I ask at which pressure the Poisson's ratio of LiGaTe2 (I-42d) reaches 0.3183, within 0.0006, and answer it with PET-OMAD-S calculations in UPET. Calculations can be done at 0, 0.5, 1 and 2 GPa and at no other settings.

A first calculation at 2 GPa yields 0.3384. The first run used a setting at one end of the available range, and its result was too high. Only the settings on one side of it are left, so I run 1 GPa next. It gives 0.3275. A linear estimate from the last two runs puts the target near 0.16 GPa. I run at 0 GPa, the closest available setting, and get 0.3183. That meets the target: at 0 GPa the value is 0.3183, after three runs in all.